Calculations with PET-MAD-S 1.6, performed in UPET, are used to find the share of In replaced by Ga that brings the longitudinal speed of sound of InSb (zinc blende) to 3.68 km/s within 0.02 km/s. The settings accessible to the calculations are restricted to 0, 25, 50, 75 and 100 %.

Starting at 0 %, the calculation yields 3.60 km/s.

A value that was too low was obtained at the extreme setting used first, so that only one side of the range was left to be searched. The calculation with 25 % gave 3.61 km/s.

Although the last step was in the correct direction, it was too small. A run at 50 %, further along, yields 3.69 km/s.

This is within the tolerance of the target, 3.68 km/s, and the search was ended after three runs.

The calculations discussed in this section are collected below, listed in the order in which they were made.

| share replaced (%) | longitudinal speed of sound (km/s) |
|---|---|
| 0 | 3.60 |
| 25 | 3.61 |
| 50 | 3.69 |